Which of 9 crystals of space group R-3m has a mean nearest-neighbour distance of 1.98 Å, within 0.04 Å? The mean nearest-neighbour distance is calculated with r2SCAN in the unnamed code, one candidate at a time.

For each candidate, the mean atomic mass is known in advance:

```
candidate   mean atomic mass (u)
Ti3AlN4                     28.3
Ag4PbSb2                   126.0
HfCo3                       88.8
Nb2Mo3                      94.7
MgHfN2                      57.7
B13C2                       11.0
ZnNiSe2                     70.5
SnSb2Te2S2                  97.4
Nb4C3                       58.2
```

Earlier results for crystals of space group R-3m show that those with a higher mean atomic mass mostly have a larger mean nearest-neighbour distance. This trend guided the choice of candidates. For MgHfN2, the first candidate, the mean nearest-neighbour distance comes out as 2.22 Å. This is too high, so a crystal with a lower mean atomic mass is next: Ti3AlN4, at 28.3 u. It gives 2.07 Å. With the value too high, the next candidate is B13C2, with a lower mean atomic mass (11.0 u). It yields 1.63 Å. Over three runs, no crystal with the wanted mean atomic mass was found. The rule guiding the search, together with the results, puts this value between 11.0 u and 28.3 u. None of the untried candidates lies in that interval. Ti3AlN4 came closest, at 2.07 Å.